Using optB88-vdW in CP2K, we calculate the shear modulus of 12 crystals that contain silver one after another until one reaches 14 GPa within 1 GPa.

We collect the volume per atom of the candidates, taken from earlier calculations, in the following table.

```
candidate   structure  volume per atom (Å³)
LaAgO2           R-3m                 19.88
InAgO2           R-3m                 15.45
AlAg3      Cu3Au type                 17.42
AgAsN2          I-42d                 13.45
ScAgO2           R-3m                 14.04
ScAg        CsCl type                 20.22
YAg         CsCl type                 24.00
AgBiO2           R-3m                 19.34
GaAgO2           R-3m                 12.57
Sc2AgAu       Heusler                 19.65
LaAg        CsCl type                 28.30
CdAg        CsCl type                 19.83
```

In earlier results for crystals that contain silver, the shear modulus is mostly lower where the volume per atom is larger. This guides which candidate we examine next.

The first candidate, Sc2AgAu, gives 35 GPa.

Being above the target, this points to a crystal with a larger volume per atom, and LaAg, at 28.30 Å³, yields 14 GPa.

This crystal meets the requirement, and no further candidates need checking.